Screening crystals with the half-Heusler structure for a given minimum optical phonon frequency

Which of 12 crystals with the half-Heusler structure has a minimum optical phonon frequency of 160.68 cm⁻¹, within 4.00 cm⁻¹? The minimum optical phonon frequency is calculated for one candidate at a time with PET-OMat-S in UPET.

For each candidate, the mean nearest-neighbour distance is already known from previous calculations:

```
candidate  mean nearest-neighbour distance (Å)
CdHF                                     2.331
PtWSi                                    2.572
LuPtBi                                   2.886
PdRuGe                                   2.512
BaSrSi                                   3.394
HfNiGe                                   2.532
HfNiSi                                   2.498
TaGaPt                                   2.625
NiRuSi                                   2.388
HfNiPb                                   2.686
HfNiSn                                   2.643
MnPdSb                                   2.693
```

Earlier results for crystals with the half-Heusler structure show that those with a larger mean nearest-neighbour distance mostly have a lower minimum optical phonon frequency. This guides the choice among the candidates. The first candidate is BaSrSi, with a minimum optical phonon frequency of 96.66 cm⁻¹. Since the value falls short of the target, LuPtBi follows, with a smaller mean nearest-neighbour distance of 2.886 Å. It yields 113.29 cm⁻¹. This is too low, so a crystal with a smaller mean nearest-neighbour distance is next: PtWSi, with 2.572 Å. It gives 160.32 cm⁻¹. The search stops here, since this crystal meets the requirement. It took three runs.